Finding the share of P replaced by Sb at which GaAlP2 (Cm) reaches a wanted lattice parameter c

This search targets a lattice parameter c of 10.87 Å (within 0.07 Å) for GaAlP2 (Cm), varying the share of P replaced by Sb. All runs use PET-OMAD-S in UPET. Runs can be performed at 0, 33.3, 50, 83.3 and 100 %, but not at any intermediate setting.

The first calculation, at 33.3 %, yields 11.35 Å.

Too high so far. To see which way to move, we add a run at 0 %, giving 10.91 Å.

The result falls within the tolerance, and no further runs are needed.